Among 13 crystals that contain nitrogen, we look for one with a density of 5.41 g/cm³, within 0.20 g/cm³. Each candidate is calculated in turn with LDA in VASP. The table below gives the known mean atomic mass of every candidate.

```
candidate    structure  mean atomic mass (u)
Al3In3Sb2N4       P3m1                    60
ScAl2InN4         Pmmm                    34
ZnSiN2             R3m                    30
Ga2InAsN2         P3m1                    60
Nb6CN2           P-31m                    66
SnH5CBr3N2        Amm2                    34
Ti3MoN2           Imm2                    45
Al6SbAs3N2        P3m1                    45
ZrGe5N8           R-3m                    40
Ga3InN4          Pm-3m                    48
Ti4CN3            Cmmm                    31
GaInN2          Pmc2_1                    53
TiVN            P4/nmm                    38
```

The choice of candidate follows a pattern seen earlier for crystals that contain nitrogen. Where the mean atomic mass is higher, the density is mostly higher as well. For GaInN2, calculated first, the result is 6.80 g/cm³. This is too high, so a crystal with a lower mean atomic mass is next: ZrGe5N8, with 40 u. It gives 6.43 g/cm³. To lower the result, we choose ZnSiN2, whose mean atomic mass of 30 u is lower. The calculation gives 4.93 g/cm³. This is too low, so a crystal with a higher mean atomic mass is next: ScAl2InN4, with 34 u. It gives 5.53 g/cm³. This result lies within the tolerance, which identifies the crystal being searched for.